At which strain along [001] under uniaxial stress does the uniaxial stress of SrS (rock salt) come to −0.582 GPa, within 0.100 GPa? This is answered with calculations using PBEsol in VASP 6.6.1. The choice is limited to -1, -0.5, +0.5 and +1 %, because runs were possible only at these settings.

The first run, at −1 %, gives −1.260 GPa.

Up to this point the value was too low. It is known that more stretching needs more tensile stress, so the search moved to −0.5 % and obtained −0.611 GPa.

The result lies close enough to −0.582 GPa to count as a match, and the search stopped here.